## The search for a given surface energy among films with (110) faces

The question considered here is which of 13 films with (110) faces reaches a surface energy of 0.34 J/m² to within 0.07 J/m². Calculations in the unnamed plane-wave code with PBE address it, candidate by candidate. The following table lists the mean nearest-neighbour distance of the candidates, taken from earlier calculations.

| candidate | crystal structure | film | mean nearest-neighbour distance (Å) |
|---|---|---|---|
| In(110) | I4/mmm | 19.5 Å | 3.360 |
| Sc3InN4(110) | P4/mmm | 4.6 Å | 2.158 |
| In2TeSe(110) | P4/mmm | 15.3 Å | 2.962 |
| Ta2Nb4C3(110) | C2/m | 9.2 Å | 2.135 |
| BaSrSi4(110) | C222_1 | 20.0 Å | 2.673 |
| TiZn2Ni2Au(110) | P4mm | 8.4 Å | 2.507 |
| IrSn4(110) | Ccce | 8.5 Å | 2.692 |
| BP(110) | zinc blende | 16.1 Å | 1.948 |
| AlRh(110) | CsCl type | 8.5 Å | 2.554 |
| MgO(110) | rock salt | 7.5 Å | 2.053 |
| NaLaO2(110) | I4_1/amd | 5.1 Å | 2.266 |
| Sc2Ta2GaAs(110) | F222 | 4.5 Å | 2.718 |
| InSb(110) | zinc blende | 14.1 Å | 2.860 |

In selecting candidates, use is made of the observation, based on earlier results for films with (110) faces, that a larger mean nearest-neighbour distance is mostly associated with a lower surface energy.

The calculation for TiZn2Ni2Au(110), taken first, gives 1.30 J/m².

This value is too high, so a crystal with a larger mean nearest-neighbour distance is considered next: In2TeSe(110), whose mean nearest-neighbour distance is 2.962 Å. It gives 0.17 J/m².

The straight line defined by the last two results reaches the target at a mean nearest-neighbour distance of approximately 2.894 Å. The next calculation is therefore made for InSb(110), whose mean nearest-neighbour distance of 2.860 Å is closest, and gives 0.35 J/m².

As this value is within the tolerance of the target, the search is concluded, and this crystal is the one sought.